Which of 9 single layers that contain selenium has an electron affinity of 5.005 eV, within 0.050 eV? We calculated the electron affinity for one candidate at a time with HSE06@PBE in GPAW. Before the calculations, the structures were relaxed using r2SCAN.

From earlier calculations, the candidates have the following band gaps:

| candidate | band gap (eV) |
|---|---|
| In2Sb4Te3Se6 | 0.6 |
| Pb2SeS | 2.0 |
| Al4GaInTe3Se3 | 2.5 |
| Bi2Sb2Te3Se3 | 0.8 |
| WMoSe2S2 | 2.1 |
| Al3Se2S | 2.7 |
| Hf2SeS3 | 1.9 |
| Al6Se5S | 2.7 |
| Bi2Sb2Te4SeS | 1.2 |

For single layers that contain selenium, earlier results show that a larger band gap mostly goes with a smaller electron affinity. The choice of candidate follows this.

The first candidate is Hf2SeS3, with an electron affinity of 4.702 eV.

Too low. A smaller band gap should help, so Bi2Sb2Te3Se3 (0.8 eV) comes next, giving 4.697 eV.

The rule of thumb fails for Bi2Sb2Te3Se3, whose result moved away from the target. Clearly the band gap is not the whole story, and the search continues. Since the value falls short, we chose In2Sb4Te3Se6, with a smaller band gap of 0.6 eV, and obtained 5.017 eV.

That identifies the crystal sought, and no further candidates are needed.